Calculations with r2SCAN-L in VASP 6.6.1 are run on 13 crystals of two elements, one after the other, until one has a minimum direct gap of 2.689 eV within 0.200 eV. All structures had first been relaxed using HSE06+D3.

For each candidate, the mean atomic mass is known in advance. The values are:

```
candidate         mean atomic mass (u)
CO2 (P4_2/mnm)                   14.67
HgO (C2/c)                      108.29
CF4 (C2/c)                       17.60
CO2 (Pa-3)                       14.67
Te2C (P4_2/mnm)                  89.07
CO2 (Pbcn)                       14.67
CS2 (Cmce)                       25.38
HgO (Pnma)                      108.29
Se2C (P4_2/mnm)                  56.65
CS2 (P4_2/mnm)                   25.38
SiS2 (CdI2 type)                 30.74
AsCl3 (R-3)                      45.32
CO2 (Pnma)                       14.67
```

Earlier results for crystals of two elements show that those with a higher mean atomic mass mostly have a smaller minimum direct gap. This guides the choice. CO2 (Pa-3) is calculated first. The minimum direct gap is 7.040 eV. To bring the value down, a crystal with a higher mean atomic mass is chosen. This is Se2C (56.65 u), which gives 2.558 eV. That is within the tolerance, so this crystal is the one sought. The search took two runs.